This search looks among 9 crystals of space group Cm that contain phosphorus for one with a shear modulus of 31 GPa, within 1 GPa. Candidates are calculated one by one with PET-MAD-S 1.6 in UPET 0.3.1.

For each candidate, earlier calculations provide the formation energy. These values are given in the table.

| candidate | formation energy (eV/atom) |
|---|---|
| Al4SbAsP2 | -0.528 |
| Al3Ga2SbP4 | -0.521 |
| Al6As5P | -0.632 |
| Au4Pb2SbP3 | -0.057 |
| AlInP2 | -0.529 |
| Al6SbAs3P2 | -0.557 |
| Al4In2Sb4AsP | -0.274 |
| Al3In2Sb2P3 | -0.382 |
| TaNb2P3 | -1.081 |

Earlier results for crystals of space group Cm that contain phosphorus show a trend. Those with a higher formation energy mostly have a lower shear modulus. We use this to guide the choice.

The first candidate is Al4SbAsP2. Its shear modulus comes out at 38 GPa. The result is above the target. The next choice is Al3In2Sb2P3, with a higher formation energy of -0.382 eV/atom. It gives 31 GPa. This crystal is the one we looked for. The search ends here.